I tried to determine the pressure at which TiSi2 (Fddd) reaches a lattice parameter a of 4.7294 Å, allowing a deviation of 0.0030 Å. All runs were done with PBEsol in VASP. My calculations are limited to the settings 0, 1.5, 3 and 6 GPa.

My first run, at 0 GPa, gave 4.7619 Å. The value so far was too high. Since pressure usually shortens the lattice parameters, I moved to 1.5 GPa, which gave 4.7462 Å.

The straight line through the two most recent points meets the target at about 3.1 GPa, so I chose 3 GPa as the nearest possible setting. This gave 4.7309 Å. The result is within the tolerance, which ended the search after three runs.